## Pressure and the density of In4NiCu7 (P-3m1)

For In4NiCu7 (P-3m1), the pressure is sought that gives a density of 8.934 g/cm³ to within 0.050 g/cm³. Each setting is evaluated with PET-OMat-S in UPET. Runs can be carried out at 0, 4, 8, 12 and 16 GPa, and at no other settings.

The search begins at 12 GPa, where the result is 9.734 g/cm³. It is known that pressure raises the density. With the current value too high, the search therefore continues at 8 GPa, where the result is 9.488 g/cm³. A linear estimate based on the last two results gives about −1.0 GPa. At 0 GPa, the nearest available setting, the value is 8.902 g/cm³. With this value inside the tolerance, no further runs are needed.